Search among crystals that contain tin for a target effective electron mass

Which of 14 crystals that contain tin has an effective electron mass of 0.49 mₑ, within 0.01 mₑ? The effective electron mass is calculated for one candidate at a time with r2SCAN in VASP.

Earlier calculations give the minimum direct gap of each candidate:

```
candidate  structure  minimum direct gap (eV)
HfSnO4      P2_12_12                     3.82
Si3SnC2         P321                     1.59
Hf2SiSnO8       Cmm2                     3.66
Si5SnC6           R3                     3.02
TiSnS4          Imma                     0.31
CdSnO3          Pnma                     1.56
Cs2SnSe3        C2/m                     2.24
ZnSnN2        Pna2_1                     0.54
Si4Ge5Sn          Cm                     0.80
Sn2OF5          C2/m                     2.99
CsRbSnI5F       Imm2                     1.00
CaSn2O5         C2/c                     2.24
CdSnTeSe        Ima2                     0.52
K2SnPbCl6     P4/mmm                     1.49
```

For crystals that contain tin, previous results link a larger minimum direct gap to a larger effective electron mass in most cases, which informs the next choice. Starting with CaSn2O5 gives an effective electron mass of 0.32 mₑ. The value is below the target, so Hf2SiSnO8 comes next. Its minimum direct gap, 3.66 eV, is larger, and its result is 0.64 mₑ. Joining the last two results by a straight line, the target corresponds to a minimum direct gap near 2.99 eV. Next is Sn2OF5, at 2.99 eV, giving 0.49 mₑ. This is the crystal that was looked for, after three runs.